### Which of the crystals of 5 elements has the wanted effective electron mass

We seek, among 14 crystals of 5 elements, a crystal with an effective electron mass of 0.38 mₑ. A deviation of 0.02 mₑ is accepted. Each candidate is calculated separately with PBE, using SIESTA 5.4.2.

Earlier calculations give the band gap for every candidate. The following table lists them.

```json
[
  {"candidate": "Mg3ZnSi2Ge2N8 (P1)", "band gap (eV)": 2.916},
  {"candidate": "BaSrPb2S4O16 (Pm)", "band gap (eV)": 4.209},
  {"candidate": "LaLu5ScAlO12 (Cm)", "band gap (eV)": 3.818},
  {"candidate": "Mg2Zn2TeSeS2 (P1)", "band gap (eV)": 1.601},
  {"candidate": "KNaTaNbO6 (Pmmm)", "band gap (eV)": 1.710},
  {"candidate": "BaZrSnPbO6 (F-43m)", "band gap (eV)": 2.951},
  {"candidate": "LuScAlInO6 (R3)", "band gap (eV)": 3.471},
  {"candidate": "BaZrHfPbO6 (Pmm2)", "band gap (eV)": 3.399},
  {"candidate": "Mg3CdSi2Ge2N8 (P1)", "band gap (eV)": 2.262},
  {"candidate": "Na4MgZnSi2O8 (P1)", "band gap (eV)": 3.464},
  {"candidate": "ScAlGa6In4N12 (Cm)", "band gap (eV)": 0.712},
  {"candidate": "MgCdCu4Si2Se8 (Pm)", "band gap (eV)": 0.495},
  {"candidate": "NaZnCO3F (P-6m2)", "band gap (eV)": 2.011},
  {"candidate": "KPbCO3F (P-6m2)", "band gap (eV)": 3.197}
]
```

The choice is guided by a trend. For crystals of 5 elements, those with a larger band gap mostly show a larger effective electron mass.

The search starts with LuScAlInO6, which gives 0.41 mₑ. The value is too high. A smaller band gap is called for, so BaZrHfPbO6 comes next (3.399 eV). The result is 0.59 mₑ. Contrary to the guide, BaZrHfPbO6 took us further from the target. Evidently the band gap does not decide everything. We go on. Since the value is too high, the next candidate should have a smaller band gap. Mg3CdSi2Ge2N8, with 2.262 eV, gives 0.26 mₑ. On a linear estimate, the target corresponds to a band gap of about 2.675 eV. The nearest remaining candidate is Mg3ZnSi2Ge2N8, with a band gap of 2.916 eV. It yields 0.27 mₑ. The result lies below the target. We therefore turn to a crystal with a larger band gap: KPbCO3F, at 3.197 eV. Its value is 0.61 mₑ. The last two results define a straight line. It reaches the target at a band gap of about 3.007 eV. Among those left, BaZrSnPbO6 is closest, at 2.951 eV, and gives 0.38 mₑ. With this result the target is met. The search ends here.